## Finding the biaxial strain in its plane at which NbSnSe4 (single layer) reaches a target work function

We want the biaxial strain in its plane at which NbSnSe4 (single layer) has a work function of 5.644 eV. A tolerance of 0.008 eV is allowed. The runs use PBEsol in PySCF 2.15.1. The structures used here come from an earlier relaxation with r2SCAN. The available settings are 0, +1, +2 and +3 %. No other values can be run.

Starting at 0 % gives 5.588 eV.

As the first run was made at an end of the range and fell short, there is just one direction left to explore. Trying +2 % gives 5.696 eV.

The last two runs define a straight line. It meets the target at roughly +1.0 %. At +1 %, the nearest setting, we get 5.643 eV.

The result lies within the tolerance, so the search is over.